Finding a target density among crystals of space group P3m1

This section looks for a density of 4.94 g/cm³, within 0.09 g/cm³, among 15 crystals of space group P3m1. We compute the density of each candidate separately, with PBEsol in VASP 6.6.1. The known mean atomic mass of the candidates is as follows.

| candidate | mean atomic mass (u) |
|---|---|
| Zn5PbTe3Se3 | 96.15 |
| Mg3CdSe2S2 | 50.92 |
| Zn6Te3Se2S | 80.42 |
| Al2Ga2Sb3P | 73.71 |
| Zn5PbTe6 | 108.31 |
| MgCdSe2 | 73.66 |
| Mg2Cd2SeS3 | 56.07 |
| YCuTe2 | 101.91 |
| Cd2Sn2TeS3 | 85.75 |
| AlGaB2N4 | 21.79 |
| NaAgCl2 | 50.44 |
| MgCd2CuS4 | 55.11 |
| Zr3V3C4 | 47.45 |
| Al2GaIn3As6 | 76.47 |
| InBPN | 42.65 |

In earlier results for crystals of space group P3m1, the mean atomic mass and the density mostly rise together. A higher mean atomic mass thus points to a higher density. This guides the choice. The search begins with YCuTe2, which gives a density of 6.26 g/cm³. The value exceeds the target. A lower mean atomic mass is called for. MgCdSe2 has 73.66 u and gives 4.50 g/cm³. A linear estimate from the last two results points to a mean atomic mass near 80.72 u. The closest remaining candidate is Zn6Te3Se2S (80.42 u). Its result is 5.43 g/cm³. The last two results suggest, on a straight line, a mean atomic mass of about 76.86 u. So Al2GaIn3As6 comes next, with 76.47 u. It gives 4.98 g/cm³. This meets the target of 4.94 g/cm³, so the search ends here.